At which pressure does the density of KLaS2 (R-3m) reach 3.669 g/cm³, within 0.020 g/cm³? We answer this with PBEsol calculations in SIESTA 5.4.2. The available runs cover 0, 1.5, 3 and 4.5 GPa, and no other settings.

The first run, at 0 GPa, gives 3.538 g/cm³.
At this point the result is too low, and pressure raises the density. The search therefore continues with 1.5 GPa, which yields 3.664 g/cm³.
We are within the tolerance now, so the search stops here after two runs.